The question here is which pressure brings the volume per atom of Ba2ZrTiO6 (P4/mmm) to 13.48 Å³, within 0.05 Å³. I ran r2SCAN+SOC in the unnamed code to find it. The available runs cover 0, 4, 8, 12 and 16 GPa and nothing in between.

The first run, at 0 GPa, gives 13.78 Å³. At this point the value was too high, and it is known that pressure lowers the volume per atom. Following that, I tried 8 GPa, which gave 13.21 Å³. The linear estimate from the last two points is 4.2 GPa. I take 4 GPa as the nearest available setting. It gives 13.48 Å³. This lies close enough to the target of 13.48 Å³, and I stopped after three runs.